### Finding a crystal with a given electron affinity among films with (11-20) faces

To find which of 9 films with (11-20) faces reaches an electron affinity of 5.241 eV within 0.070 eV, candidates are calculated in turn with PBEsol+D3 in SIESTA. The table below gives the band gap of each candidate, taken from earlier calculations.

```
candidate        crystal structure   film  band gap (eV)
GaInSb2(11-20)                P3m1  4.5 Å           1.32
Zn3Te2Se(11-20)               P3m1  8.5 Å           1.94
CdTe(11-20)               wurtzite  6.9 Å           2.09
CdO(11-20)                wurtzite  7.2 Å           0.79
InN(11-20)                wurtzite  9.0 Å           0.51
CdS(11-20)                wurtzite  8.3 Å           2.07
MgGeN2(11-20)                 P3m1  9.6 Å           0.74
LaAuO2(11-20)                 R-3m  7.8 Å           2.58
MgZnSe2(11-20)                 R3m  6.1 Å           2.46
```

In earlier results for films with (11-20) faces, candidates with a larger band gap have mostly had a smaller electron affinity. This is used here to narrow the choice. For MgZnSe2(11-20), the first candidate, the result is 3.259 eV. To raise the value toward the target, we move to a smaller band gap with CdO(11-20), whose band gap is 0.79 eV. Its result is 5.214 eV. That value is close enough to the target of 5.241 eV, so this crystal is the one sought.